Calculations with PBE in VASP were run for ZnCuS2 (P3m1) to find the biaxial strain in the (0001) plane giving a volume per atom of 19.8 Å³, within 0.1 Å³. Only the settings 0, +1, +2 and +3 % were accessible to the calculations.

The search began with a run at 0 % and a result of 19.0 Å³. The result was too low, and it is known that stretching a crystal usually gives it more volume. The search therefore moved to +1 %, which gave 19.3 Å³. From the last two runs, a linear estimate placed the target near +2.7 %. We used the closest available setting, +3 %, and obtained 19.8 Å³. This met the requirement, and no further runs were made.